Crystals of four elements: picking one by its maximum zone-centre phonon frequency without LO shift

Among 11 crystals of four elements, we want the one that reaches a maximum zone-centre phonon frequency without LO shift of 187.1 cm⁻¹, within 20.0 cm⁻¹. We compute the maximum zone-centre phonon frequency without LO shift with PET-OMat-S in UPET 0.3.1, one crystal after another.

Here is the volume per atom for each candidate, taken from earlier calculations.

```
candidate	volume per atom (Å³)
MnFe2Ni8Pt (P4mm)	11.54
HfVW2Si4 (Pm)	14.77
TiTa2IrO8 (Imm2)	11.56
ZnNiAuPt (F-43m)	14.44
Al2Ga3InN6 (P-4m2)	12.01
ScInC3N6 (Cm)	12.04
Cd4Sb6ICl (C2)	34.60
Ti2Nb3CrN6 (Cm)	10.25
NiPdPt2Ge4 (Pm)	16.06
Mg3Pb2SeS4 (Imm2)	28.46
Nb3Co6CuW3 (Cm)	13.38
```

Earlier results for crystals of four elements show that those with a larger volume per atom mostly have a lower maximum zone-centre phonon frequency without LO shift. We use that to pick which candidate to try.

First up is ScInC3N6. It comes out at 2105.7 cm⁻¹. That lands too high. We choose Cd4Sb6ICl, which has a larger volume per atom of 34.60 Å³, and get 175.7 cm⁻¹. That is the one we want, so we stop the search after two runs.